**Finding the pressure that gives MgCdPb2O4 (P4mm) a target minimum direct gap**

For MgCdPb2O4 (P4mm), the minimum direct gap should come to 1.61 eV, within 0.01 eV. Calculations with r2SCAN+rVV10 in VASP 6.6.1 determine the pressure needed. Before these calculations, the crystal structures had been relaxed with rev-vdW-DF2. Calculations are available only at the following settings: 0, 2, 4 and 6 GPa.

The search begins at 0 GPa, with a result of 1.72 eV. Starting at an extreme setting gave a value above the target. The remaining candidates therefore all lie on one side, and 2 GPa is tried next. The result is 1.65 eV. The linear estimate from the last two runs is about 3.1 GPa. We take 4 GPa, the nearest setting available, and obtain 1.61 eV. The search is complete, since the result now meets the target of 1.61 eV within the tolerance. It used three runs.